The question here is at which biaxial strain in the (001) plane the density of LaAlSi (I4_1md) reaches 5.00 g/cm³, within 0.02 g/cm³. Calculations with LDA in VASP are used to answer it. Within this work, runs are possible at -2.4, -1.2, 0, +1.2 and +2.4 % and at no other settings.

A first run is made at 0 % and gives 4.92 g/cm³. It is known that stretching a crystal usually lowers its density. With the present value too low, the next run therefore uses -1.2 %, which yields 5.00 g/cm³. Since this result is close enough to the target of 5.00 g/cm³, the search ends.